**Looking through cadmium-doped crystals for a given change in volume per atom**

The goal is a change in volume per atom of 1.454 %, within 0.100 %, found among 10 cadmium-doped crystals. The change in volume per atom of each candidate is calculated in turn with LDA in VASP.

Here is the distance to the site's neighbours of each candidate, from earlier calculations.

| candidate | crystal structure | defect | mean distance to neighbours (Å) |
|---|---|---|---|
| NaNbO3 | R3c | Cd-doped, cell of 40 atoms | 2.420 |
| AlRh3 | P6_3/mmc | Cd-doped, cell of 24 atoms | 2.712 |
| AlIn3O6 | R3 | Cd-doped, cell of 40 atoms | 2.252 |
| Al2GaP3 | P3m1 | Cd-doped, cell of 24 atoms | 2.484 |
| YScAlN3 | P3m1 | Cd-doped, cell of 24 atoms | 2.373 |
| ScAlO3 | R3c | Cd-doped, cell of 40 atoms | 2.167 |
| GaIn3N4 | Pm | Cd-doped, cell of 32 atoms | 2.226 |
| InAs | zinc blende | Cd-doped, cell of 32 atoms | 2.589 |
| AlN | wurtzite | Cd-doped, cell of 36 atoms | 2.146 |
| GaInAg2Te4 | I-4 | Cd-doped, cell of 32 atoms | 2.755 |

The choice is guided by earlier results for cadmium-doped crystals. There, crystals with a larger distance to the site's neighbours mostly had a smaller change in volume per atom.

Candidate one is Cd-doped ScAlO3, which gives 4.513 %. Since the result is too high, we turn to Cd-doped Al2GaP3, which has a larger distance to the site's neighbours (2.484 Å). It gives 1.522 %. At 1.522 %, Cd-doped Al2GaP3 meets the target.